The biaxial strain in the (11-20) plane at which AlN (wurtzite) reaches a chosen volume per atom

This section determines the biaxial strain in the (11-20) plane for which AlN (wurtzite) attains a volume per atom of 10.154 Å³, to within 0.020 Å³, using PBEsol calculations in VASP. Runs can be carried out only at -2.4, -1.6, -0.8 and 0 %, so the answer has to be found among these settings.

The search begins at -1.6 %, where the result is 10.243 Å³.

Stretching a crystal usually gives it more volume, as is known from physics. With the current value too high, this fixes the side on which the next setting lies, and -2.4 % was therefore run. Its result was 10.143 Å³.

This is close enough to the target to end the search, which took two runs in total.